At which thickness of a film with (101) faces does the net spin moment per atom of FePt (P4/mmm) come to 1.664 μB, within a tolerance of 0.002 μB? This is established through calculations with PBE using SIESTA 5.4.2. The calculations rest on crystal structures obtained beforehand by relaxation with PBEsol. Only the settings 4.4, 8.7, 13.1 and 17.5 Å are accessible to calculation.

A first calculation is carried out at 8.7 Å and returns 1.678 μB. This value is too high, and a single run does not indicate in which direction to proceed. A second run is therefore made at 13.1 Å, giving 1.670 μB. The last step went in the right direction but not far enough. The next run is therefore made at 17.5 Å, further along, and gives 1.664 μB. This value lies within the tolerance, and the search concludes.

The following table summarizes all runs in the order in which they were performed.

| thickness (Å) | net moment per atom (μB) |
|---|---|
| 8.7 | 1.678 |
| 13.1 | 1.670 |
| 17.5 | 1.664 |